This search looks for the biaxial strain in the (100) plane that gives MgCo2O4 (Pmmn) a density of 5.444 g/cm³, within 0.010 g/cm³. Each run is a calculation with r2SCAN in the unnamed code. Runs were possible at a fixed set of values, namely -3.6, -2.4, -1.2 and 0 %.

A first run at 0 % returns 5.163 g/cm³. A known effect guides the next step: stretching a crystal usually lowers its density. The value so far is too low. So the search moves to -2.4 %. That run gives 5.352 g/cm³.

A linear estimate from the last two runs puts the target near -3.6 %. We run at -3.6 %, the nearest setting. The result is 5.449 g/cm³. That is within the tolerance, so the search ends here.